**Density of crystals of two elements: selection of a candidate**

The question is which of 12 crystals of two elements has a density within 0.30 g/cm³ of 4.30 g/cm³. AM05 calculations in SIESTA are done for one candidate at a time.

Known values of mean atomic mass for each candidate are given in the table.

\begin{tabular}{lrr}
\hline
candidate & structure & mean atomic mass (u) \\
\hline
TiMo7 & P2/m & 89.94 \\
AgRu & R-3m & 104.47 \\
SrCl2 & fluorite & 52.84 \\
TaW & P4/mmm & 182.39 \\
AlCu & R-3m & 45.26 \\
SiO2 & rutile & 20.03 \\
Si7Sn9 & Cm & 79.06 \\
HfO2 & P2\_1/c & 70.16 \\
YAg5 & P6/mmm & 104.71 \\
LuF3 & ReO3 type & 57.99 \\
Al2W & antifluorite & 79.27 \\
SrTe & rock salt & 107.61 \\
\hline
\end{tabular}

Among crystals of two elements, a higher mean atomic mass has mostly gone together with a higher density in earlier results, and the choice was made accordingly.

The first candidate is HfO2, with a density of 10.24 g/cm³.

Because the result is too high, SiO2 is calculated next, as its mean atomic mass of 20.03 u is lower. It gives 4.21 g/cm³.

This is the crystal being searched for, and the search ends after two runs.